For ZrTiSe2S2 (P3m1), the biaxial strain in the (0001) plane is sought at which the volume per atom equals 20.60 Å³ to within 0.04 Å³. Each run uses PBE+D3(BJ) in VASP 6.6.1. The available settings are limited to -3, -2, -1 and 0 %.

We start at -1 %, which gives 20.91 Å³. So far the value is too high. The next setting, -2 %, is chosen on the side indicated by the fact that stretching a crystal usually gives it more volume, and it gives 20.62 Å³. With this result inside the tolerance, the search is complete after two runs.